The question here is at which pressure the maximum zone-centre phonon frequency without LO shift of Ba2TiSnO6 (Fm-3m) reaches 828 cm⁻¹, within 3 cm⁻¹. It is answered with rigid-ion Morse calculations in LAMMPS 22 Jul 2025. For this question the available runs cover 0, 2, 4, 6 and 8 GPa only.

A first calculation at 2 GPa returns 814 cm⁻¹. The result is below what is sought. To learn which way the setting should change, a second calculation is done at 4 GPa, which gives 829 cm⁻¹. This result lies within the tolerance, and the search ends.